### The mean nearest-neighbour distance across crystals of space group P4/mmm that contain copper and the search for a target value

Among 9 crystals of space group P4/mmm that contain copper, which one reaches a mean nearest-neighbour distance of 2.5311 Å, within 0.0300 Å? We calculate the mean nearest-neighbour distance with PBE in Quantum ESPRESSO 7.5, candidate by candidate. For each candidate, the mean atomic mass is already known:

| candidate | mean atomic mass (u) |
|---|---|
| K2FeCuF6 | 31.16 |
| MgTiCu2 | 49.82 |
| Zr2CuSbO6 | 46.37 |
| Al2CuPtRu2 | 85.79 |
| ZnCuO2 | 40.23 |
| Cu6PdRhN2 | 61.86 |
| K2FeCuBr6 | 67.70 |
| Ti2CuAg | 66.79 |
| NiCu2Hg | 96.59 |

For crystals of space group P4/mmm that contain copper, mean atomic mass and mean nearest-neighbour distance tend to rise together. A higher mean atomic mass mostly means a larger mean nearest-neighbour distance. This trend steers the search.

1. Starting with MgTiCu2, we obtain 2.6644 Å.
2. We are above the target. We pick a crystal with a lower mean atomic mass. That is ZnCuO2, with 40.23 u, and it gives 2.0223 Å.
3. Linear estimate from the last two results: mean atomic mass about 47.83 u. Closest remaining candidate Zr2CuSbO6 (46.37 u) gives 2.2125 Å.

The search ends here without a match. From the results so far and the rule that guided the search, the wanted crystal should have a mean atomic mass between 46.37 u and 49.82 u. None of the untried candidates has a mean atomic mass in that range. The closest result was that of MgTiCu2, at 2.6644 Å.